The aim here is to find the biaxial strain in the (001) plane at which NbVN2 (Pmm2) has a density of 7.26 g/cm³, give or take 0.01 g/cm³. Each run uses r2SCAN in the unnamed code. The available settings are limited to 0, +0.75, +1.5 and +2.25 %.

The search opens with a run at 0 %. The result is 7.33 g/cm³.
The current value is too high. It is known that stretching a crystal usually lowers its density, so +0.75 % is the sensible next setting. It gives 7.25 g/cm³.
Close enough to 7.26 g/cm³, so no further runs are needed.
By interpolation, the setting for exactly 7.26 g/cm³ would be about +0.656 %.